This search looks for the pressure at which the basal-plane lattice thermal conductivity at 300 K of MgAl2C2 (P-3m1) comes to 26.3 W/(m K), within 0.3 W/(m K). Each run uses PBEsol in VASP. Only the values 0, 2, 4 and 8 GPa can be sampled in the calculations.

The first run, at 0 GPa, gives 20.0 W/(m K). Run one used the outermost setting, and the value came out too low. The remaining settings are all on one side. The search moved to 2 GPa. This run gave 21.5 W/(m K).

From a straight line through the last two points, the target lies at about 8.4 GPa. The run at 8 GPa gives 26.3 W/(m K). This is within the tolerance of the target. The search ends here.

The following table gives all runs above, in the sequence in which they were made.

```
pressure (GPa),basal-plane lattice thermal conductivity at 300 K (W/(m K))
0,20.0
2,21.5
8,26.3
```